**Determination of the pressure at which MgS (rock salt) attains a specified mean nearest-neighbour distance**

Which pressure gives MgS (rock salt) a mean nearest-neighbour distance of 2.561 Å, to a tolerance of 0.005 Å? Runs with LDA in GPAW settle the question. Results can be obtained at 0, 3, 6, 9 and 12 GPa and at no other setting.

The first calculation, at 3 GPa, yields 2.535 Å.

The search has so far produced a value that is too low. Because pressure usually brings the atoms closer together, it proceeds to 0 GPa, where the result is 2.563 Å. This falls within the tolerance of the target, so the search ends.